### A crystal with a chosen heat capacity at 300 K among crystals of space group P4/mmm

Among 14 crystals of space group P4/mmm, we search for a heat capacity at 300 K of 23.6 J/(K·mol of atoms), with a tolerance of 0.3 J/(K·mol of atoms). The heat capacity at 300 K is calculated for one candidate after another, with PET-OMAD-S in UPET. The table below lists the mean nearest-neighbour distance of each candidate. These values come from earlier calculations.

| candidate | mean nearest-neighbour distance (Å) |
|---|---|
| Zr2CN | 2.30 |
| TiRu6Mo | 2.68 |
| RbKCl2 | 3.20 |
| LaYSe2 | 2.93 |
| Rb2BrCl | 3.35 |
| K2BrCl | 3.20 |
| TiTaC2 | 2.18 |
| TiNbH4 | 1.92 |
| RbKF2 | 2.74 |
| SrCaTe2 | 3.23 |
| RbKBr2 | 3.36 |
| CuRh | 2.61 |
| Ti2BeRu | 2.60 |
| NiRu | 2.56 |

I used a trend from earlier results for crystals of space group P4/mmm. In these, a larger mean nearest-neighbour distance mostly comes with a higher heat capacity at 300 K.

Our first candidate is RbKCl2, with a calculated heat capacity at 300 K of 25.9 J/(K·mol of atoms). That value is too high. We move to a smaller mean nearest-neighbour distance and take RbKF2, whose mean nearest-neighbour distance is 2.74 Å. The result is 25.8 J/(K·mol of atoms). The result is above the target. The next candidate should have a smaller mean nearest-neighbour distance. We choose NiRu, at 2.56 Å. It gives 23.7 J/(K·mol of atoms). This is within the tolerance. So this crystal is the one, found after three runs.